## Reaching a target band gap in BN (single layer) by varying the biaxial strain in its plane

The question addressed by these PBEsol calculations in VASP 6.6.1 is at which biaxial strain in its plane the band gap of BN (single layer) equals 4.57 eV, within a tolerance of 0.01 eV. Only the settings 0, +0.8, +1.6 and +2.4 % were available for the runs.

The search begins at 0 %, with a result of 4.63 eV.
The opening run sat at one end of the available settings, and the value it produced was too high. The remaining candidates all lie on one side, so +1.6 % comes next. Its result is 4.51 eV.
A linear estimate from the last two results places the target near +0.80 %, so the next run is at +0.8 %, the closest available setting. It yields 4.57 eV.
The result lies within the tolerance, and the search is complete after three runs.